At which thickness of a film with (001) faces would the work function of ScAs (rock salt) come to 4.351 eV, within 0.010 eV? This was determined by r2SCAN+SOC calculations in the unnamed code. All structures used here had been relaxed beforehand with r2SCAN. Runs were possible only at the following settings: 8.1, 10.8, 13.5 and 16.2 Å.

The search began at 13.5 Å, which gave 4.329 eV.

The value was below the target. Since one run gave no direction, a second run followed at 16.2 Å, giving 4.353 eV.

This value was accepted as within the tolerance, which ended the search.